# Crystals of three elements screened for minimum direct gap

Which of 10 crystals of three elements has a minimum direct gap of 1.289 eV within 0.100 eV? Candidates are calculated one after the other with r2SCAN+D3(BJ) in the unnamed plane-wave code. Values of formation energy for each candidate, from earlier calculations, are listed below.

```
candidate,structure,formation energy (eV/atom)
ZrSnSe4,P-3m1,-1.01
ZnGeO3,R-3,-1.79
ThTe2I2,C2/m,-1.33
SnSiO4,P-6m2,-2.14
Au5HCl4,I4/mmm,-0.03
H8C13O,P2/c,-0.09
CdSnO2,P4mm,-1.14
HfSeS,C2/m,-1.72
WMoTe4,Cm,-0.19
YTaO4,P-4m2,-3.37
```

The selection uses a trend from earlier results for crystals of three elements: where the formation energy is higher, the minimum direct gap is mostly smaller.

1. For Au5HCl4, the first candidate, the calculated minimum direct gap is 0.221 eV.
2. Since the value is below the target, ZrSnSe4 is chosen next for its lower formation energy of -1.01 eV/atom. It yields 1.290 eV.

With 1.290 eV, ZrSnSe4 meets the target. No further candidates are calculated.